### Searching crystals of space group R-3m that contain bromine for a wanted density

This search covers 9 crystals of space group R-3m that contain bromine. The goal is a density of 3.87 g/cm³, within 0.07 g/cm³. Candidates are calculated one at a time with PET-MAD-S 1.6+D3(BJ) in UPET 0.3.1. The following table gives the known mean atomic mass of every candidate.

| candidate | mean atomic mass (u) |
|---|---|
| LiSbBr4 | 74.72 |
| KLaBr4 | 82.94 |
| MgBr2 | 61.37 |
| K5Br2Cl3 | 46.16 |
| LiLaBr4 | 77.58 |
| LiAsBr4 | 66.91 |
| Li2BrCl | 32.31 |
| LiBiBr4 | 89.26 |
| Li5Br2Cl3 | 30.09 |

Earlier data on crystals of space group R-3m that contain bromine help here. In these, the density is mostly higher where the mean atomic mass is higher. This tells us which candidate to try.

The first candidate is LiLaBr4. Its density comes out as 4.66 g/cm³. The result is above the target. The next candidate should have a lower mean atomic mass. We take MgBr2, whose mean atomic mass is 61.37 u. It gives 3.85 g/cm³. This is the crystal we were looking for. The search stops here.